# Screening crystals that contain phosphorus for a given density

Among 12 crystals that contain phosphorus, a crystal with a density of 2.395 g/cm³ is sought, with a tolerance of 0.100 g/cm³. Each candidate is calculated in turn, using PET-MAD-S 1.6 in UPET. The mean atomic mass of each candidate is already known and listed below.

| candidate | mean atomic mass (u) |
|---|---|
| Al2In2As3P (Pmm2) | 67.4 |
| LiPF4 (P-43m) | 19.0 |
| Al12Sb3As8P (Cm) | 55.0 |
| Ta2Nb2AsP3 (C2) | 89.4 |
| ScAlGa2P4 (I2_12_12_1) | 41.9 |
| Al3GaIn2P6 (Cm) | 47.2 |
| GaBAsP (R3m) | 46.6 |
| In8Sb3P5 (Pm) | 89.9 |
| ZnGeP2 (I-42d) | 50.0 |
| AlIn4As2P3 (R3m) | 72.9 |
| MoP2 (C2/m) | 52.6 |
| Zn4P2S (P4/mmm) | 50.8 |

Among crystals that contain phosphorus, a higher mean atomic mass mostly goes with a higher density, as earlier results show. The search uses this to choose the next candidate.

1. The first candidate, Al2In2As3P, gives 4.505 g/cm³.
2. The result is above the target. The next candidate, ScAlGa2P4, has a lower mean atomic mass of 41.9 u and gives 3.189 g/cm³.
3. A straight line through the last two results puts the target at a mean atomic mass of about 26.5 u. Of the crystals left, LiPF4 comes nearest (19.0 u) and gives 2.380 g/cm³.

This value is within the tolerance. The search thus ends after three runs with this crystal.